Target substitution energy within silicon-doped crystals that contain nitrogen

Among 11 silicon-doped crystals that contain nitrogen, the search looks for a substitution energy of 4.9 eV, within 0.2 eV. Each candidate is calculated in turn with PBEsol in Quantum ESPRESSO.

The table lists the change in volume per atom of every candidate, taken from earlier calculations.

```
candidate  crystal structure                                                                 defect  change in volume (%)
GaInN2                  P3m1                                             Si-doped, cell of 36 atoms                   4.1
YSc4GaN6                P2/m                                             Si-doped, cell of 24 atoms                   8.5
AlGaIn2N4                I-4                                             Si-doped, cell of 32 atoms                  -0.7
BN                  wurtzite  Si-doped, −0.75% biaxial strain in the (0001) plane, cell of 36 atoms                   2.6
In5BP2N4                P3m1                                             Si-doped, cell of 36 atoms                  -2.0
Al3P2N                  C222                                             Si-doped, cell of 24 atoms                   6.3
Al5BN6                    R3                                             Si-doped, cell of 48 atoms                   2.1
NaPN2                  I-42d                                             Si-doped, cell of 32 atoms                   1.8
Sc2GaN3                P-3m1                                             Si-doped, cell of 24 atoms                  -2.1
AlGaInN3                P3m1                                             Si-doped, cell of 24 atoms                  -0.2
ScAl2GaN4               P3m1                                             Si-doped, cell of 32 atoms                  -0.4
```

Among silicon-doped crystals that contain nitrogen, a larger change in volume per atom has mostly gone with a higher substitution energy in earlier results, and the choice follows this.

First: Si-doped Al5BN6, with a substitution energy of 1.3 eV. That is too low, so a crystal with a larger change in volume per atom is next: Si-doped Al3P2N, at 6.3 %. It gives 3.1 eV. The result falls short, so the search moves to a larger change in volume per atom: Si-doped YSc4GaN6 (8.5 %) yields 4.8 eV. This crystal is the one looked for, found after three runs.